I am looking for the pressure at which the lattice parameter a of Ba6InAg (P-6m2) comes to 7.93 Å (within 0.01 Å), using PBEsol in VASP 6.6.1. Runs are possible only at 0, 0.5, 1 and 1.5 GPa, so the answer has to come from these settings.

At 0 GPa I get 8.03 Å. The value so far was too high. Since pressure usually shortens the lattice parameters, I moved to 1 GPa, on the side this points to, and obtained 7.86 Å. On a linear estimate through the last two runs, the target lies at about 0.59 GPa. I used 0.5 GPa, the nearest available, and obtained 7.93 Å. Since this is within the tolerance, no further runs were needed.

Below is the full list of my runs up to this point, given in the order I ran them.

| pressure (GPa) | a (Å) |
|---|---|
| 0 | 8.03 |
| 1 | 7.86 |
| 0.5 | 7.93 |